### Matching a wanted density within crystals that contain copper

Which of 16 crystals that contain copper has a density of 13.3 g/cm³, within 0.2 g/cm³? The density is calculated for one candidate at a time with MACE-MPA-0 in MACE 0.3.16. Below, the mean atomic mass is listed for each candidate. These values are already known.

| candidate | structure | mean atomic mass (u) |
|---|---|---|
| Cu2Pt | CdI2 type | 107.39 |
| TiCuSn | P6_3mc | 76.71 |
| CuAgSn | I4/mmm | 96.71 |
| ScCu2 | I4/mmm | 57.35 |
| BaNaCuO2 | C2/c | 51.17 |
| Al5Ni3CuRu | P4mm | 47.56 |
| Al2CuRu | Cmme | 54.64 |
| Al3Cu2Rh | Fmm2 | 51.82 |
| FeCoCuPb | F-43m | 96.38 |
| Al2CuRu | P4/mmm | 54.64 |
| CuI | wurtzite | 95.22 |
| LiCu | CsCl type | 35.24 |
| Cu2SiTe3 | Imm2 | 89.66 |
| Cu2AgRu | P4/mmm | 84.01 |
| AlCu | Pmmn | 45.26 |
| Ni3Cu3Sn2 | Pm | 75.52 |

Among crystals that contain copper, a higher mean atomic mass has mostly gone with a higher density in earlier results, and the search uses this.

First comes Al5Ni3CuRu, whose density is 6.3 g/cm³.

The last value is too low. A higher mean atomic mass points to Cu2Pt, at 107.39 u, which gives 13.2 g/cm³.

This result lies within the tolerance, which identifies the crystal being searched for.